So we have 10 crystals of space group R3m that contain phosphorus to pick from. Target minimum optical phonon frequency: 42.8 cm⁻¹, tolerance 0.7 cm⁻¹. Calculations are PBEsol in the unnamed code, one crystal at a time. The table below shows the mean nearest-neighbour distance for each candidate. We have these from earlier calculations.

\begin{tabular}{lr}
\hline
candidate & mean nearest-neighbour distance (Å) \\
\hline
Fe3PO7 & 1.74 \\
AlIn4As2P3 & 2.51 \\
Cd2PCl & 2.52 \\
CdGeAsP & 2.45 \\
Al7Sb2As4P & 2.47 \\
Al5SbAsP3 & 2.41 \\
AlB4As2P3 & 2.03 \\
Ga5SbAs3P & 2.44 \\
Ga3In2As2P3 & 2.42 \\
Al2GaInBP5 & 2.27 \\
\hline
\end{tabular}

In crystals of space group R3m that contain phosphorus, earlier results link the two the other way round. A larger mean nearest-neighbour distance mostly means a lower minimum optical phonon frequency. We let that steer the choice.

First candidate: Fe3PO7. Result: 50.0 cm⁻¹.

The value is too high, so we move to a larger mean nearest-neighbour distance. We take Al2GaInBP5 (2.27 Å) and get 48.2 cm⁻¹.

Above target. Next is Al5SbAsP3, whose mean nearest-neighbour distance is larger, at 2.41 Å. We get 45.6 cm⁻¹.

Too high. So next we want a larger mean nearest-neighbour distance. That's CdGeAsP, at 2.45 Å. It gives 44.3 cm⁻¹.

That's above the target. We go for a larger mean nearest-neighbour distance: Al7Sb2As4P, with 2.47 Å. Result: 33.7 cm⁻¹.

So the search ends without a match. From what we have seen, and from the rule we used, the right crystal would have its mean nearest-neighbour distance between 2.45 Å and 2.47 Å. No remaining candidate has that. The closest was CdGeAsP, with 44.3 cm⁻¹.